The task is to find a crystal with an ionisation energy of 7.31 eV, within 0.10 eV, among 11 films with (110) faces that contain oxygen. Each candidate is calculated separately with LDA in VASP. The calculations start from structures relaxed with another method, PBEsol. Previous calculations supply the band gap for all candidates. They are listed below.

| candidate | crystal structure | film | band gap (eV) |
|---|---|---|---|
| Si3SO5(110) | – | 11 Å, S at the surface | 2.8 |
| SiO2(110) | – | 11 Å, O at the surface | 3.6 |
| Th5Si5Se4O16(110) | – | 13 Å, Se at the surface | 1.5 |
| Si3SeO5(110) | – | 11 Å, Se at the surface | 2.4 |
| HfTiO4(110) | Pmc2_1 | 10.7 Å | 3.1 |
| AlGaO3(110) | C2/m | 11.6 Å | 1.9 |
| MgO(110) | rock salt | 8.9 Å | 2.1 |
| Mg3ZnO4(110) | P4/mmm | 10.6 Å | 2.5 |
| SrO(110) | rock salt | 7.2 Å | 1.9 |
| ThSiO4(110) | – | 13 Å, O at the surface | 4.2 |
| GeSnO4(110) | I4_1md | 4.6 Å | 2.0 |

For films with (110) faces that contain oxygen, previous results link the two properties. A larger band gap usually comes with a higher ionisation energy. This guides the choice.

1. The search starts with Si3SeO5(110). The result is 6.64 eV.
2. The value lies below the target. A larger band gap is called for, and Si3SO5(110), at 2.8 eV, gives 7.22 eV.

With this result the target is met within the tolerance. This crystal is the answer, and the search took two runs.